We ask at which pressure the mean nearest-neighbour distance of Au2Bi (cubic Laves) reaches 3.0124 Å, within 0.0007 Å, and answer this with calculations using PBE in VASP. Only the settings 0, 0.5, 1 and 1.5 GPa enter the calculations, so the answer must come from among them.

At 1.5 GPa, the first calculation yields 3.0076 Å.

The value so far is too low. Since pressure usually brings the atoms closer together, the search moves to 0.5 GPa, which gives 3.0169 Å.

The two most recent runs define a straight line that meets the target at about 0.98 GPa. The run at 1 GPa, the nearest available setting, gives 3.0122 Å.

This is within the tolerance of the target value, so the search ends.